# Locating the share of Ti replaced by Mg at which TiSi2 (Fddd) attains a required lattice parameter c

The aim here is to find the share of Ti replaced by Mg for which TiSi2 (Fddd) has a lattice parameter c of 8.614 Å, to within 0.009 Å. Calculations were carried out with the unnamed code at the r2SCAN level. Runs are available at 0, 6.25, 12.5 and 25 % and at no other settings.

Starting at 0 %, we obtain 8.527 Å. An undershoot at the very first run, which used the outermost setting, leaves a single direction open. Moving one step in that direction, to 12.5 %, gives 8.608 Å. With the target of 8.614 Å now matched within the tolerance, the search ends after two runs.